# Crystals of space group P-6m2: screening by longitudinal speed of sound

Which of these 10 crystals of space group P-6m2 reaches a longitudinal speed of sound of 8.023 km/s within 0.200 km/s? Running them in turn with PET-OMat-S in UPET.

Each candidate's mean atomic mass is already available. Here it is.

```
candidate   mean atomic mass (u)
Sr3Te2Se                     100
Nb5MoN6                       54
W2MoC3                        83
Mn6InSn                       70
NdFeAgSi3                     65
WMo3N4                        66
Ta4Cr3WN8                     73
LiCe2ZnIn2                    97
Ta2Nb2VN5                     67
Zr2NCl                        58
```

For crystals of space group P-6m2, a higher mean atomic mass mostly goes with a lower longitudinal speed of sound. That is from earlier results. We use it to pick the next candidate. First calculation, Ta2Nb2VN5: 7.600 km/s. Too low a result points to a lower mean atomic mass, and WMo3N4, at 66 u, is calculated next, yielding 7.042 km/s. Result for WMo3N4 went the wrong way. Mean atomic mass alone does not decide it. Continuing. Under target, so lower mean atomic mass next. Candidate Zr2NCl, mean atomic mass 58 u. Result: 5.942 km/s. Wrong direction with Zr2NCl, despite its mean atomic mass. Keep searching. Under target, so lower mean atomic mass next. Candidate Nb5MoN6, mean atomic mass 54 u. Result: 8.127 km/s. This is the crystal we were looking for. The search ends.